MnFe2Ni5Pt4 (Pmm2): the strain along [100] under uniaxial stress at which a target uniaxial stress is reached

For MnFe2Ni5Pt4 (Pmm2), the strain along [100] under uniaxial stress is to be found at which the uniaxial stress comes to 5.6 GPa, with a tolerance of 0.5 GPa. The runs are done with PBEsol in VASP. Runs can be performed at the following settings only: -3, -1.5, +1.5 and +3 %.

The first run is made at -1.5 %, and -2.7 GPa is obtained.

Because more stretching needs more tensile stress, a value that is too low indicates on which side the next setting should lie. The setting +1.5 % was taken and yielded 2.8 GPa.

Linear estimation from the last two runs points to about +3.0 %, so +3 % is used as the nearest setting. This yields 5.6 GPa.

The result lies close enough to the target, and no further runs are needed. In total, three runs were made.

A complete list of the runs described above is given in the following table, in order of execution.

```
strain (%)  uniaxial stress (GPa)
-1.5                         -2.7
1.5                           2.8
3                             5.6
```